## Choosing the biaxial strain in the (001) plane that gives Ba2HfTiO6 (P4mm) its target mean nearest-neighbour distance

Find the biaxial strain in the (001) plane that brings the mean nearest-neighbour distance of Ba2HfTiO6 (P4mm) to 2.1184 Å within 0.0030 Å. Calculations use PBEsol in VASP. The available settings are -3, -1.5, 0, +1.5 and +3 %. Runs cannot be performed anywhere else.

The first run, at 0 %, gives 2.1378 Å.

At present the value is too high. It is known that stretching a crystal usually moves its atoms apart, so the search moves to −1.5 %. This gives 2.1201 Å. That is close enough to the target, so we stop here.